The question here is at which biaxial strain in the (11-20) plane the minimum optical phonon frequency of RbYS2 (R-3m) reaches 76.09 cm⁻¹, to within 0.50 cm⁻¹. We answer it with PBE calculations in VASP 6.6.1. The set of possible runs is fixed: -2, -1, 0, +1 and +2 %.

Starting at -2 %, the result is 77.60 cm⁻¹. With the first run at the end of the available range and its result too high, the search can only move one way. Next is 0 %, which gives 72.54 cm⁻¹. Drawing a straight line through the last two results puts the target at roughly -1.4 %. We therefore run at -1 %, the closest setting available, and get 75.22 cm⁻¹. Since -2 % and -1 % are next to each other among the settings and the target of 76.09 cm⁻¹ lies between their results, there is nothing further to try. Neither is within the tolerance. The nearer result is 75.22 cm⁻¹, for -1 %, and a straight line between the two reaches the target at about -1.4 %.